## Search over share of Th replaced by Y for a target bulk modulus in Th (fcc)

We looked for the share of Th replaced by Y at which Th (fcc) has a bulk modulus of 46.36 GPa, to within 0.90 GPa, using r2SCAN in VASP. The possible settings were 0, 25, 50, 75 and 100 %, and runs were restricted to these.

The first run, at 25 %, gave 51.09 GPa.
Too high. With only one point the direction was unclear, so we ran a second calculation at 75 %, which gave 40.94 GPa.
The last two runs, joined by a straight line, pointed to about 48 %. The next run was at 50 %, the nearest available setting, and gave 46.37 GPa.
It lay within the tolerance, and the search stopped there.